Which of 13 crystals that contain arsenic has a maximum zone-centre phonon frequency without LO shift of 354 cm⁻¹, within 9 cm⁻¹? We calculate the maximum zone-centre phonon frequency without LO shift for one candidate at a time, with PBE+D3 in CP2K 2026.2. Here is the volume per atom of each candidate, as known from earlier calculations.

```
candidate,structure,volume per atom (Å³)
AlInBiAs,Pmm2,30.690
AlAs,zinc blende,23.173
AsTe,rock salt,25.933
K4CdAs2,R-3m,38.839
InAs,wurtzite,29.154
Ca4SbAs,I4mm,29.135
Hg3As2,Pn-3m,27.566
BAs,zinc blende,13.784
Al4SbAs3,Amm2,24.829
In2AsP,R3m,27.645
GaAlAs2,P-4m2,23.316
In2SbAs,R3m,32.536
GaAlAs2,P3m1,23.328
```

Among crystals that contain arsenic, a larger volume per atom mostly goes with a lower maximum zone-centre phonon frequency without LO shift, as earlier results show. This guides our next pick.

Candidate one is BAs. The calculation gives 694 cm⁻¹. This is too high. So we pick a crystal with a larger volume per atom: In2AsP, with 27.645 Å³. It gives 299 cm⁻¹. The last two results give a linear estimate: a volume per atom of about 25.715 Å³. We take AsTe, at 25.933 Å³, as the nearest remaining candidate. It gives 141 cm⁻¹. Here the guide does not hold. AsTe moves away from the target, so the volume per atom is not the whole story. We go on. We need a higher value, so we move to a smaller volume per atom. GaAlAs2 (P-4m2) has 23.316 Å³ and gives 365 cm⁻¹. The linear estimate gives a volume per atom of about 23.445 Å³. Of the crystals left, GaAlAs2 (P3m1) lies nearest, at 23.328 Å³. We get 354 cm⁻¹. This crystal meets the target. No further calculation is needed.